Among 11 crystals that contain manganese, we look for one with a Fermi velocity within 0.10 ×10⁵ m/s of 3.76 ×10⁵ m/s. Calculations with LDA in GPAW are run for one candidate at a time. For each candidate the volume per atom is already known from earlier calculations:

```
candidate  structure  volume per atom (Å³)
MnCo2      CdI2 type                  9.77
MnNi2      CdI2 type                  9.99
MnSi2         I4/mmm                 11.31
MnCo       CsCl type                 10.72
MnFe2      CdI2 type                  9.80
MnCrAl2      Heusler                 12.49
MnAu       CsCl type                 14.97
MnAlPd2      Heusler                 13.72
MnIr          P4/mmm                 12.08
MnFe2Co       P4/mmm                 10.39
MnGa2Co      Heusler                 11.60
```

In crystals that contain manganese, as earlier results show, the Fermi velocity is mostly higher where the volume per atom is larger. This points to which candidate to take.

First, MnFe2 is calculated. The result is 3.07 ×10⁵ m/s.

The value falls short of the target, which points to a crystal with a larger volume per atom. MnCo has 10.72 Å³, and its calculation gives 2.88 ×10⁵ m/s.

For MnCo, the value went the wrong way, contrary to the rule of thumb. The volume per atom clearly does not decide everything, and we go on. To bring the value up, we pick a crystal whose volume per atom is larger: MnIr, at 12.08 Å³. The result is 4.55 ×10⁵ m/s.

The linear estimate from the last two results is a volume per atom of about 11.44 Å³. Of the crystals left, MnSi2, at 11.31 Å³, is nearest, and it gives 3.77 ×10⁵ m/s.

No further crystals need to be checked, since this one is within the tolerance of the target.